The task is to determine at which biaxial strain in the (110) plane the volume per atom of CaO (rock salt) comes to 13.51 Å³ within 0.03 Å³. Each run is an HSE12 calculation in the unnamed plane-wave code. We are restricted to the settings -3.6, -2.4, -1.2 and 0 %, and no other runs can be performed.

At 0 %, the starting point, the result is 13.74 Å³.

At this stage the value is too high. It is known that stretching a crystal usually gives it more volume, and so the setting -2.4 % should bring the value closer to the target. The run gives 13.27 Å³.

From a linear estimate through the last two runs, the target should lie near -1.2 %. The closest setting on offer is -1.2 %, which gives 13.50 Å³.

The result is within the tolerance of the target, so we stop here, having made three runs.